### Adjusting biaxial strain in the (0001) plane to reach a target strain normal to the plane for ZnGaAsS (R3m)

I want the biaxial strain in the (0001) plane that brings the strain normal to the plane of ZnGaAsS (R3m) to 0.346 %, within 0.080 %, and I find it through r2SCAN calculations in the unnamed code. Runs are possible at -1.6, -0.8, +0.8 and +1.6 %, and at no settings outside this list.

The first run, at +1.6 %, gives -0.766 %. The value so far is too low. Since a crystal that is stretched in a plane usually gets thinner across it, I moved to +0.8 %, which gave -0.390 %. The straight line through the last two results crosses the target at about -0.77 %. At the nearest setting, -0.8 %, I get 0.398 %. The value is within the tolerance, which completes the search in three runs.